The search covers 12 crystals that contain yttrium and seeks a refractive index of 2.27, within 0.04. Each step is one PBEsol calculation in VASP 6.6.1. Each candidate's minimum direct gap, as found in earlier calculations, is given in the table.

| candidate | structure | minimum direct gap (eV) |
|---|---|---|
| Y2HfGeO7 | Cm | 4.37 |
| Y2ScInN4 | R3m | 1.42 |
| LaYS3 | P3m1 | 2.04 |
| Y2AlInN4 | P2/m | 1.50 |
| YGa2InO6 | P-3m1 | 2.20 |
| Y2AlGaO6 | P-6m2 | 3.27 |
| YAlO3 | R-3c | 5.08 |
| YScTaNbO8 | P2 | 3.90 |
| Cs2KYCl6 | Fm-3m | 5.15 |
| LaYAl2O6 | R32 | 4.57 |
| YScO3 | R32 | 4.42 |
| YScN2 | R3m | 2.17 |

Earlier results for crystals that contain yttrium show that those with a larger minimum direct gap mostly have a lower refractive index. This guides the choice.

The search starts with YScO3, which gives 2.13. Too low, so next a crystal with a smaller minimum direct gap: YScTaNbO8, at 3.90 eV. It gives 2.25. The search is over: this is the crystal sought. Total: two runs.